We want the share of Si replaced by Ti at which SiO2 (P3_121) has a refractive index of 1.54, give or take 0.02, and find it with PBE in VASP 6.6.1. Only the settings 0, 33.3, 66.7 and 100 % are available for runs.

Starting at 33.3 %, the result is 1.68. This is above the target. With only one point, the direction is not yet clear, so we try 0 % next, which gives 1.55. That is close enough to the target of 1.54, and the search stops after two runs.